To identify which of 9 crystals of space group P2 had a lattice parameter b of 6.632 Å within 0.040 Å, the candidates were calculated individually with optB88-vdW in CP2K. The following table gives the mean atomic mass of each candidate, which was known before the search began.

| candidate | mean atomic mass (u) |
|---|---|
| ZrHfBr4Cl4 | 73.1 |
| ScTaCl8 | 51.0 |
| Ge3SnO8 | 38.7 |
| TiNbWSi6 | 54.8 |
| ZrHfCl8 | 55.3 |
| ZrTiWSi6 | 54.6 |
| HfTiCl8 | 51.0 |
| HfTiWSi6 | 64.3 |
| ZrHfBr8 | 90.9 |

For crystals of space group P2, previous results indicated that the mean atomic mass and the lattice parameter b mostly rose together, those with a higher mean atomic mass having a larger lattice parameter b. This informed the selection.

The first candidate was Ge3SnO8, whose lattice parameter b came out as 5.533 Å.

To raise the result, a candidate with a higher mean atomic mass was selected, namely HfTiWSi6 (64.3 u). It gave 6.611 Å.

This crystal satisfied the requirement of 6.632 Å, and the search closed after two runs.